From a set of 16 crystals that contain selenium, a crystal with a minimum direct gap of 0.51 eV, within 0.03 eV, is to be found. For this, optB88-vdW calculations in CP2K are carried out on one candidate after another. The following table gives, for each candidate, the volume per atom taken from earlier calculations.

| candidate | volume per atom (Å³) |
|---|---|
| WSe2 (P6_3/mmc) | 21.3 |
| InTlSe2 (I4/mcm) | 29.3 |
| Hf4TeSe7 (Cm) | 26.6 |
| PbSe (rock salt) | 31.0 |
| W2TeSe3 (C2/m) | 23.0 |
| WMoTe2Se2 (P3m1) | 24.3 |
| ZrHfSe3S (P3m1) | 24.8 |
| WMoSe4 (Pmma) | 21.6 |
| Sn3Se2S4 (P-3m1) | 24.8 |
| Zr3HfSe8 (P-3m1) | 25.8 |
| W2TeSe3 (Imm2) | 23.0 |
| GeSnTeSe (R3m) | 29.7 |
| Bi4Te5Se (R-3m) | 35.7 |
| ZnCdSe2 (R3m) | 26.8 |
| KVSe2 (C2/c) | 28.0 |
| ZnCu2SiSe4 (I-4) | 22.1 |

Earlier results for crystals that contain selenium show that those with a larger volume per atom mostly have a smaller minimum direct gap. This guides the choice of candidates.

1. Beginning with InTlSe2, the calculation yields a minimum direct gap of 0.69 eV.
2. As the value is too high, a candidate with a larger volume per atom is selected, namely PbSe, with 31.0 Å³. Its result is 0.50 eV.

This result, 0.50 eV for PbSe, satisfies the target, and the search concludes.